Out of 11 crystals of space group Pmn2_1 that contain sulfur, one with a mean nearest-neighbour distance of 2.224 Å is sought, within 0.030 Å. Each candidate is calculated in turn with PBEsol in Quantum ESPRESSO 7.5. The table below gives the mean atomic mass of each candidate, known in advance.

```
candidate	mean atomic mass (u)
CrCS	32.0
CoSbS	70.9
CdPbS2	95.9
Li2CdGeS4	40.9
CdHgS2	94.3
FeTeS	71.8
TaNb2SbC2S2	72.1
In2SeS	85.2
OsSnS	113.7
RuSO	49.7
Ba2CdHgS4	89.5
```

Previous results for crystals of space group Pmn2_1 that contain sulfur suggest a link: a higher mean atomic mass mostly comes with a larger mean nearest-neighbour distance. The choice of candidates follows this.

1. For a start, RuSO is taken. Its mean nearest-neighbour distance is 1.871 Å.
2. The result is below the target. A crystal with a higher mean atomic mass is next, In2SeS at 85.2 u, and it gives 2.578 Å.
3. A straight line through the last two results reaches the target at a mean atomic mass near 67.4 u. Next is CoSbS, closest at 70.9 u, which gives 2.315 Å.

No match was found. Judging by the results so far and the rule behind the search, the mean atomic mass of the wanted crystal should lie between 49.7 u and 70.9 u. No candidate left to try has a mean atomic mass in that interval. The closest was CoSbS, at 2.315 Å.